Which of 11 crystals that contain silicon has a minimum direct gap of 1.21 eV, within 0.10 eV? Candidates are calculated one at a time with PBEsol0 in PySCF. Structure relaxation had been done separately with r2SCAN. Below, each candidate is listed with its known mean atomic mass.

| candidate | structure | mean atomic mass (u) |
|---|---|---|
| FeSi | P2_13 | 41.97 |
| SiGeO4 | Cmmm | 27.45 |
| Si5Ge3 | Amm2 | 44.79 |
| RuSi | P2_13 | 64.58 |
| SiC | P-6m2 | 20.05 |
| SiSn | P-6m2 | 73.40 |
| Si3Ge4Sn | Pmm2 | 61.69 |
| SiSn | zinc blende | 73.40 |
| SiGe | P-6m2 | 50.36 |
| Si3Sn | P3m1 | 50.74 |
| SiGe2C3 | P3m1 | 34.90 |

Among crystals that contain silicon, a higher mean atomic mass mostly goes with a smaller minimum direct gap. This is known from earlier results. We use it to choose the next candidate. The first candidate is Si5Ge3, with a minimum direct gap of 1.76 eV. The value lies above the target. The next choice is Si3Sn, with a higher mean atomic mass of 50.74 u. It gives 1.25 eV. This crystal meets the target within the tolerance. The search is complete.